InTe (P-6m2): finding the biaxial strain in the (0001) plane that gives the wanted strain normal to the plane

Here we look for a biaxial strain in the (0001) plane that brings the strain normal to the plane of InTe (P-6m2) to -0.591 %. The tolerance is 0.100 %. The runs use PBE+D3(BJ) in GPAW. The calculations can be done at -1.5, -0.75, +0.75 and +1.5 %. No other settings are available.

At +1.5 %, the first run gives -1.332 %. The last value was too low. Since a crystal that is stretched in a plane usually gets thinner across it, the right move is toward -0.75 %. The result there is 0.568 %.

A straight line through the last two points meets the target at roughly +0.62 %. So we try +0.75 % next. The result is -0.576 %. That is within the tolerance, so the search stops here.